**Ionisation energy across films that contain aluminium: a search for a target value**

The target is an ionisation energy of 5.613 eV, with a tolerance of 0.030 eV. We compute candidates from 10 films that contain aluminium one after the other, using PBE+D3(BJ) in GPAW 26.7.0. The crystal structures stem from an earlier relaxation with PBEsol.

We take the band gap of each candidate from earlier calculations and collect it in the table below.

| candidate | crystal structure | film | band gap (eV) |
|---|---|---|---|
| Al3Sb2As(11-20) | P3m1 | 10.6 Å | 0.6 |
| Al3GaP4(010) | Cm | 9.6 Å | 1.8 |
| Al4AsP3(010) | Cm | 7.8 Å | 1.3 |
| AlCuTe2(110) | I-42d | 8.5 Å | 0.9 |
| GaAlAs2(11-20) | R3m | 14.0 Å | 0.8 |
| Al5AsP4(100) | I-4 | 13.1 Å | 0.4 |
| GaAlP2(11-20) | P3m1 | 7.7 Å | 1.8 |
| AlInAsP(11-20) | R3m | 16.3 Å | 0.9 |
| AlGa2Sb3(100) | Imm2 | 8.7 Å | 0.6 |
| AlP(110) | zinc blende | 13.6 Å | 1.0 |

Earlier results indicate that, among films that contain aluminium, the ionisation energy is mostly higher when the band gap is larger. We let this guide the search. We begin with AlGa2Sb3(100) and find 4.632 eV. The result lies below the target. We move to a larger band gap and choose GaAlP2(11-20) (1.8 eV), which yields 5.630 eV. This crystal is the one the search looks for, and the search ends after two runs.